The aim is to find, among 10 crystals that contain cerium, a crystal whose formation energy is -2.3089 eV/atom within 0.0700 eV/atom. Each candidate is calculated in turn with PBEsol in VASP. The candidates and their known mean atomic masses are listed below.

\begin{tabular}{lrr}
\hline
candidate & structure & mean atomic mass (u) \\
\hline
CaCeFe2O6 & R32 & 38.8 \\
Ce2AsICl2 & P4mm & 92.2 \\
CeNi2B2C & I4/mmm & 48.5 \\
CeGa2 & P6/mmm & 93.2 \\
CePrH4 & R-3m & 47.5 \\
CeIr3B & Pm-3m & 145.5 \\
CeRu2Si2 & I4/mmm & 79.7 \\
CeAsO4 & I4\_1/a & 46.5 \\
CeSm & P4/mmm & 145.2 \\
Ba2CeCrS6 & P4/mmm & 65.9 \\
\hline
\end{tabular}

The choice of candidates is guided by earlier results for crystals that contain cerium. In these, the formation energy is mostly higher when the mean atomic mass is higher.

The first calculation, for CePrH4, gives -0.5623 eV/atom. The result is above the target. A lower mean atomic mass is chosen next: CaCeFe2O6, with 38.8 u, which gives -2.3273 eV/atom. This crystal is the one that was sought. Its value matches the target of -2.3089 eV/atom within the tolerance.